The aim is to find which of 14 crystals that contain nitrogen has a Young's modulus of 292.51 GPa, to within 9.00 GPa. The Young's modulus is calculated for one candidate at a time with MACE-MPA-0 in MACE.

The volume per atom of each candidate is known from earlier calculations and is listed below.

| candidate | volume per atom (Å³) |
|---|---|
| HfTa2NbN4 (P2/m) | 11.14 |
| TaVN2 (P-6m2) | 9.94 |
| Sc2Ga5InN8 (P-42m) | 12.88 |
| Sc3HfN4 (Pm-3m) | 11.41 |
| TiTa2NbN4 (P2/m) | 10.56 |
| Ta4Ru2N3 (C2/m) | 12.70 |
| Zr3Hf2VN6 (C2) | 11.59 |
| TaNbN (P4/nmm) | 13.16 |
| Ta4CN3 (P-3m1) | 10.82 |
| YTaN2 (P6_3/mmc) | 12.00 |
| Sr2LaTaN4 (C2/m) | 15.85 |
| HfTiMoN3 (I4mm) | 10.72 |
| AlGa7As6N2 (R3m) | 20.39 |
| Ta5V3N8 (Fmm2) | 10.19 |

Previous results show a tendency, within crystals that contain nitrogen, for a larger volume per atom to go with a lower Young's modulus. This informs the order in which candidates are examined.

Ta4CN3 is taken first, and its Young's modulus is 271.53 GPa.

The result lies below the target. The next choice, Ta5V3N8, has a smaller volume per atom of 10.19 Å³ and gives 346.22 GPa.

The result lies above the target. The next choice, HfTiMoN3, has a larger volume per atom of 10.72 Å³ and gives 290.34 GPa.

With this the search is complete after three runs: this is the crystal required.